We want to know the pressure for which the mean nearest-neighbour distance of La2CoNi (R3m) comes to 2.641 Å within 0.003 Å. Calculations with PBE, carried out in VASP, will tell us. Keep in mind that runs are available only at 0, 2, 4 and 6 GPa, so the answer has to be one of these values.

The first calculation, at 6 GPa, yields 2.611 Å. Our current result is too low, and we know that pressure usually brings the atoms closer together. This tells us which side of the range to search, and the next run, with 2 GPa, gives 2.643 Å. That is close enough to the target of 2.641 Å, and the search stops after two runs.